# SnS2 (single layer): finding the biaxial strain in its plane that gives a target maximum zone-centre phonon frequency without LO shift

At which biaxial strain in its plane does the maximum zone-centre phonon frequency without LO shift of SnS2 (single layer) come to 369.33 cm⁻¹, within 2.00 cm⁻¹? We answered this with r2SCAN calculations in GPAW 26.7.0. Only -2.4, -1.2, 0, +1.2 and +2.4 % are available as settings for the runs.

We started at 0 %. This gives 360.51 cm⁻¹. The value falls short of the target. A second run at -2.4 % gives 378.07 cm⁻¹. The linear estimate is -1.2 %. The nearest setting we can use is -1.2 %. It gives 369.31 cm⁻¹. This lies within the tolerance, which ends the search after three runs.